**Which of the crystals that contain silver has the wanted density**

Here's a search through 11 crystals that contain silver for a density of 13.466 g/cm³ (tolerance 0.300 g/cm³). Each density is a PBEsol calculation in VASP 6.6.1, done one candidate at a time.

These are the candidates, along with their mean atomic mass, which is already known:

```json
[
  {"candidate": "In2Ag3Au", "structure": "P-6m2", "mean atomic mass (u)": 125.04},
  {"candidate": "Mg2GaAgSe2S2", "structure": "Pmn2_1", "mean atomic mass (u)": 56.03},
  {"candidate": "LiNi2Ag3H4", "structure": "Amm2", "mean atomic mass (u)": 45.20},
  {"candidate": "MgAg2SiTe4", "structure": "I-4", "mean atomic mass (u)": 97.32},
  {"candidate": "Ag2HgSnS4", "structure": "Ama2", "mean atomic mass (u)": 82.91},
  {"candidate": "Ag2GeS3", "structure": "Cc", "mean atomic mass (u)": 64.09},
  {"candidate": "YTi2AgO6", "structure": "Pmn2_1", "mean atomic mass (u)": 38.85},
  {"candidate": "NbAg2OsO6", "structure": "R-3", "mean atomic mass (u)": 59.49},
  {"candidate": "Ag3Ir", "structure": "Cu3Au type", "mean atomic mass (u)": 128.96},
  {"candidate": "AgHg", "structure": "CsCl type", "mean atomic mass (u)": 154.23},
  {"candidate": "InCu2Ag", "structure": "P3m1", "mean atomic mass (u)": 87.45}
]
```

Looking at earlier results for crystals that contain silver, those with a higher mean atomic mass tend to have a higher density. I used that to pick candidates. First up: Mg2GaAgSe2S2, with a density of 3.970 g/cm³. That's below the target. Next is AgHg, whose mean atomic mass is higher at 154.23 u, and it gives 13.590 g/cm³. This crystal fits 13.466 g/cm³, which means the search is over after two runs.